# Choosing the biaxial strain in the (0001) plane that gives SiGe5 (P3m1) a wanted maximum zone-centre phonon frequency without LO shift

Here the task is to find which biaxial strain in the (0001) plane gives SiGe5 (P3m1) a maximum zone-centre phonon frequency without LO shift of 405.1 cm⁻¹, within 1.0 cm⁻¹, and PET-MAD-S 1.6 calculations in UPET do the work. We're limited here, because the only settings available for a run are -2, -1, 0, +1 and +2 %.

The first run is at 0 %, and it comes out at 389.1 cm⁻¹.

Too low, but one run alone doesn't show the direction, so we try -2 % next and get 405.5 cm⁻¹.

That result is within the tolerance, and the search ends.

Between the runs, an interpolation puts the exact value of 405.1 cm⁻¹ at about -1.95 %.